This section identifies which of 14 crystals of space group P3m1 has a band gap of 2.23 eV, within 0.06 eV. We calculated candidates one by one with G0W0@PBE in ABINIT. The crystal structures had been relaxed beforehand with r2SCAN.

The known mean atomic mass of every candidate is listed below.

```
candidate  mean atomic mass (u)
AlGa2Sb3                  88.62
MgZn2O3                   33.84
SrAlSnH                   58.58
AlBPN                     20.69
CsKSn2P2                  78.56
Si3Ge2Sn                  58.04
AlGa2As2P                 57.87
Ga2InAsP2                 65.19
Si3Ge                     39.22
ScInN2                    46.95
MgSnTeSe                  87.40
GaInN2                    53.14
Al3AsP2                   36.30
AlGa2As3                  65.20
```

The choice of candidates followed a trend from earlier results for crystals of space group P3m1. In these, the band gap mostly falls as the mean atomic mass rises.

1. Si3Ge was calculated first. It gives 0.85 eV.
2. The result falls short of the target. AlBPN, with its lower mean atomic mass of 20.69 u, gives 2.20 eV.

Its value matches 2.23 eV within the tolerance, so this crystal is the one we looked for.